The aim here is to find the strain along [1-100] under uniaxial stress at which the mean nearest-neighbour distance of Ti5NbC3N3 (P3m1) reaches 2.1488 Å, within 0.0020 Å. This is done with calculations using PBE in Quantum ESPRESSO. It should be kept in mind that runs are possible only at -3, -2, -1 and 0 %.

The first run, at -1 %, gives 2.1378 Å.

Because stretching a crystal usually moves its atoms apart, and the value at this point is too low, it makes sense to move to 0 %. This run gave 2.1490 Å.

This meets the target of 2.1488 Å within the tolerance, and the search ends.